At which number of layers does the band gap of SnS2 (P6_3mc) come to 1.220 eV, within 0.020 eV? The search answers this with PBEsol+D3(BJ) calculations in PySCF. These calculations start from structures relaxed with PBE+D3(BJ). Calculations are available only at 1, 2, 3 and 4 layers.

The starting point is 2 layers. There the value is 1.379 eV. The value so far is above the target. The direction of change is not yet known. A second run at 4 layers gives 1.120 eV.

The target lies between the results at 2 layers and 4 layers. The next run is at 3 layers, between the two. It gives 1.211 eV. This value is close enough to the target. The search is complete.

The table below lists all runs described above, in the order in which they were made.

| layers | band gap (eV) |
|---|---|
| 2 | 1.379 |
| 4 | 1.120 |
| 3 | 1.211 |